## Screening crystals of 5 elements for a target formation energy

Our goal is a crystal with a formation energy of -1.030 eV/atom, within 0.100 eV/atom, among 11 crystals of 5 elements. With PBEsol in VASP, we calculate one candidate at a time until we find one.

We can use the mean atomic mass, which is already known for all candidates, and which the table below lists.

```
candidate               mean atomic mass (u)
Al2GaInSb2P2 (Cm)                       68.0
ZrHfSiSnO8 (Pmmm)                       45.4
Ni6IrRuSi6Ge2 (R3)                      60.0
Sc6Al3GaB2N12 (P31m)                    25.4
ScInSiSnO7 (P1)                         38.1
AlAgSiTe2Se2 (C2)                       82.3
AlIn7Sb3As2P3 (Pm)                      89.9
BaSr2Sn4PbO12 (P4/mmm)                  59.3
LaScTaNbO8 (Cm)                         48.8
Ge3Sn2Te2Se2S (Cm)                      90.1
Ga2Cd4AgAuO8 (C2)                       63.9
```

For crystals of 5 elements, earlier results suggest that a higher mean atomic mass mostly goes with a higher formation energy. This trend helps us decide which candidate to try next. As a first candidate we take AlIn7Sb3As2P3, which gives -0.139 eV/atom. The result lies above the target. Following the rule of thumb, we pick a crystal whose mean atomic mass is lower, namely Al2GaInSb2P2 (68.0 u), and obtain -0.173 eV/atom. Because the value is above the target, we look for a lower mean atomic mass and take LaScTaNbO8 (48.8 u). Its result is -3.185 eV/atom. A straight line through the last two results puts the target at a mean atomic mass of about 62.5 u. Nearest remaining: Ga2Cd4AgAuO8 (63.9 u), which gives -1.020 eV/atom. This is the crystal we wanted, found after four runs.